The task here is to find the pressure at which the density of Zn2CdP2 (P-42m) comes to 5.55 g/cm³, within 0.04 g/cm³. We answer it by calculation with PBEsol in Quantum ESPRESSO. Calculations are available only at the following settings: 0, 5, 10 and 15 GPa.

A first calculation at 0 GPa yields 5.21 g/cm³. It helps here to recall that pressure raises the density. The value obtained so far is too low, so the next run uses 5 GPa, on the side this indicates, and yields 5.53 g/cm³. The target of 5.55 g/cm³ is thus met within the tolerance, and the search ends.